The task is to determine the biaxial strain in the (001) plane that brings the strain normal to the plane of WMoO6 (P4mm) to -1.343 % within 0.200 %. All runs use LDA in SIESTA 5.4.2. Calculations can be carried out for -2, -1, +1 and +2 % only, and at no other setting.

The first run, at +1 %, gives -0.723 %. Value so far: too high. Known behaviour: a crystal that is stretched in a plane usually gets thinner across it. Next setting: +2 %, result -1.352 %. This is within tolerance of the target, and the search ends.